The task is to find the biaxial strain in the (001) plane at which Si4GeC3 (P-43m) has a volume per atom of 13.16 Å³. A deviation of 0.03 Å³ is allowed. Each run uses optB88-vdW in CP2K. Settings in between cannot be run. The allowed settings are -1.6, -0.8, 0, +0.8 and +1.6 %.

The first run is at 0 %. It gives 12.93 Å³.
Our value is too low. It is known that stretching a crystal usually gives it more volume. This points to +0.8 % as the next setting. With +0.8 %, the value is 13.07 Å³.
The last two runs give a linear estimate of about +1.31 %. The nearest available setting is +1.6 %. There we get 13.21 Å³.
Here the target of 13.16 Å³ lies between two neighbouring settings, +0.8 % and +1.6 %. Neither of their results is within the tolerance. Of the two, +1.6 % comes closest, at 13.21 Å³. Interpolating linearly, the target would be met at about +1.31 %.